# Locating a target in-plane stress for Si3Sn (P-4m2) by scanning the biaxial strain in the (001) plane

For Si3Sn (P-4m2), the biaxial strain in the (001) plane giving an in-plane stress of 1.916 GPa within 0.400 GPa is sought through PBE calculations in GPAW. The accessible settings are limited to -3, -1.5, +1.5 and +3 %.

At -3 %, the initial calculation yields -4.237 GPa.

At this stage the result is too low. It is known that more stretching needs more tensile stress. The search therefore moves to +1.5 %, which yields 1.811 GPa. With 1.811 GPa at +1.5 %, the target of 1.916 GPa is reached in two runs.